Worked example: finding the pressure at which GeO2 (rutile) reaches a chosen band gap

Here is a search problem. For GeO2 (rutile), at which pressure does the band gap come to 5.071 eV within 0.050 eV? The runs use G0W0@PBE in VASP. Keep in mind that the geometries come from an earlier relaxation with LDA. For this exercise, a calculation can be done at 0, 4, 8, 12 and 16 GPa, but not in between or beyond these values.

Run one is at 4 GPa and yields 4.317 eV. The value is below the target, but a single run does not show the direction. A second run at 0 GPa gives 4.053 eV. Using a linear estimate through the last two points gives about 15.4 GPa. The nearest setting is 16 GPa, and there the value is 5.041 eV. We are within the tolerance now, and the search stops.